Finding the biaxial strain in the (001) plane that gives AlAgMo2O8 (P2) a set minimum direct gap

We want the biaxial strain in the (001) plane at which the minimum direct gap of AlAgMo2O8 (P2) reaches 0.862 eV, within 0.020 eV. PBE calculations in SIESTA answer this. Only a fixed set of settings is available: -4.5, -3, -1.5 and 0 %.

Run one uses -4.5 % and yields 0.826 eV.

With the first run placed at the extreme end of the range and its result too low, the search could only move in one direction. -3 % was therefore tried next, giving 0.912 eV. Two neighbouring settings, -4.5 % and -3 %, enclose the target of 0.862 eV. Still, both results miss the tolerance, and no setting lies between them. We take -4.5 % as the closest, at 0.826 eV. The straight-line estimate for the target is about -3.9 %.